This search targets a density of 3.988 g/cm³ (within 0.004 g/cm³) for NbVO5 (Pmn2_1), varying the strain along [010] under uniaxial stress. All runs use PBE in VASP. Runs can be performed at -3, -2, -1 and 0 %, but not at any intermediate setting.

We start at 0 %, which gives 3.933 g/cm³. Given that stretching a crystal usually lowers its density, we step from a result that is too low to −1 %. There we find 3.960 g/cm³.

Fitting a straight line to the last two runs gives about −2.0 %. Running at −2 %, the nearest setting, yields 3.988 g/cm³. This lies within the tolerance, which completes the search.